At which biaxial strain in the (001) plane does the density of AlGaSe2 (I4/mcm) come to 4.40 g/cm³, within 0.01 g/cm³? Calculations with rSCAN in GPAW are used to answer this. Calculations are available only at the following settings: 0, +0.5, +1 and +1.5 %.

The first run, at 0 %, gives 4.47 g/cm³.

As the result to date is too high, and because stretching a crystal usually lowers its density, the search moves to +0.5 %. This gives 4.43 g/cm³.

A linear estimate from the last two runs puts the target at about +0.87 %. The closest setting available is +1 %, and it gives 4.40 g/cm³.

That is close enough to 4.40 g/cm³, and no further runs are made. In total three runs were needed.